Goal: find the strain along [0001] under uniaxial stress that gives InAlN2 (P3m1) a minimum direct gap of 1.627 eV, to within 0.007 eV. Method: LAK in VASP. Only 0, +0.5, +1 and +1.5 % can be used as settings.

Starting at +1 % gives 1.538 eV. The value is too low. We do not yet know the direction, so we try +1.5 %. This gives 1.490 eV. The linear estimate from the last two runs is about +0.07 %. We take 0 %, the closest available setting. The result is 1.629 eV. This meets the target of 1.627 eV. The search took three runs.